For AlGa2InP4 (Amm2), we are looking for the share of Ga replaced by B that gives a mean nearest-neighbour distance of 2.38 Å within 0.01 Å. Each run is a PET-MAD-S 1.6 calculation in UPET 0.3.1. Only 0, 25, 50, 75 and 100 % are open to us as settings for the runs.

We started at 25 % and got 2.29 Å. Since the value is too low and one run can't show the direction, we checked 50 % as well, which gives 2.21 Å.

Since the last step went the wrong way, the next run is at 0 %, on the other side. It comes out at 2.38 Å. We are now within the tolerance of the target, so no further runs are needed. In total the search took three runs.